### Search for a target maximum zone-centre phonon frequency without LO shift among crystals of three elements

The aim is to find, among 14 crystals of three elements, one with a maximum zone-centre phonon frequency without LO shift of 346 cm⁻¹ within 20 cm⁻¹. Candidates are calculated one after the other with PBEsol in the unnamed code.

The following table gives each candidate with its bulk modulus, taken from earlier calculations.

\begin{tabular}{lrr}
\hline
candidate & structure & bulk modulus (GPa) \\
\hline
VWN & R3m & 316 \\
NbGaN2 & P3m1 & 191 \\
Ac2ZnPb & Heusler & 46 \\
Ru4Si3C & R3 & 228 \\
ZnNi2Ge & Heusler & 176 \\
AlCuRu2 & Pmm2 & 228 \\
In3BiS6 & P2\_1/m & 31 \\
CaMnF6 & Fm-3m & 62 \\
Hf3CdN4 & Pm-3m & 253 \\
TiTa3N2 & P3m1 & 264 \\
Al2NiAg & Heusler & 142 \\
K2Na3Cl5 & I4/mmm & 21 \\
Ga7As3P4 & R3 & 78 \\
Al5Co4Pt & P4/mmm & 196 \\
\hline
\end{tabular}

The choice is guided by earlier results for crystals of three elements, in which a higher bulk modulus mostly coincides with a higher maximum zone-centre phonon frequency without LO shift. We start with K2Na3Cl5, which gives 231 cm⁻¹. Below the target, the search moves to a higher bulk modulus and takes Ga7As3P4 (78 GPa). This gives 370 cm⁻¹. A straight line through the last two results puts the target at a bulk modulus of about 68 GPa. Of the remaining candidates, CaMnF6 comes nearest (62 GPa) and gives 648 cm⁻¹. CaMnF6 does not follow the expected trend: its result moved away from the target. Other factors besides the bulk modulus matter, and further candidates are calculated. Being above the target, this calls for a lower bulk modulus. In3BiS6, at 31 GPa, gives 333 cm⁻¹. This crystal meets the target of 346 cm⁻¹ within the tolerance, and the search stops.